**Biaxial strain in the (0001) plane as a handle on the volume per atom of Cd6TeSe2S3 (P3m1)**

We look for the biaxial strain in the (0001) plane at which Cd6TeSe2S3 (P3m1) has a volume per atom of 27.750 Å³, within 0.060 Å³, using Stillinger-Weber in LAMMPS 22 Jul 2025. Only the settings -1.5, -0.75, 0, +0.75 and +1.5 % are available for runs.

We start at 0 % and obtain 27.143 Å³. The current result is too low. We know that stretching a crystal usually gives it more volume, so we move to +0.75 %, and the value there is 27.435 Å³.

A straight line through the two latest results hits the target at about +1.56 %. The closest setting is +1.5 %, with a result of 27.724 Å³. This meets the target of 27.750 Å³ within the tolerance, so no further runs are needed. In total the search took three runs.